Biaxial strain in the (001) plane and the volume per atom of Ba3ZrTi2O9 (P4/mmm)

The target was a volume per atom of 13.49 Å³, within 0.02 Å³, for Ba3ZrTi2O9 (P4/mmm), to be reached by choosing the biaxial strain in the (001) plane. The calculations were done with PBEsol in GPAW 26.7.0. The calculations could be set up only at the following settings: -1, -0.5, 0, +0.5 and +1 %.

At -1 %, the first result was 13.13 Å³. The value so far was too low. Since stretching a crystal usually gives it more volume, the next run used -0.5 %, which gave 13.22 Å³.

From the last two runs, a linear estimate placed the target near +1.00 %. The closest setting that could be used was +1 %, where the value was 13.50 Å³. The result matched the target of 13.49 Å³ within the tolerance, and no further runs were made.

The following table records every run described above, in order of execution.

| strain (%) | volume per atom (Å³) |
|---|---|
| -1 | 13.13 |
| -0.5 | 13.22 |
| 1 | 13.50 |